Finding the strain along [110] under uniaxial stress that gives Ba2SnO4 (I4/mmm) the wanted volume per atom

For Ba2SnO4 (I4/mmm), we search for the strain along [110] under uniaxial stress that gives a volume per atom of 16.36 Å³ within 0.01 Å³, calculating each setting with PBEsol in the unnamed plane-wave code. Keep in mind that calculations are available only at -1, 0, +1 and +2 %, so the answer has to be one of these settings.

The first run, at 0 %, gives 16.20 Å³. So far the result is too low. Recall that stretching a crystal usually gives it more volume. Following that, we try +1 % next and obtain 16.28 Å³. The linear estimate through the last two runs is about +2.0 %. At +2 %, the nearest setting available, the result is 16.36 Å³. The result lies within the tolerance, and we are done.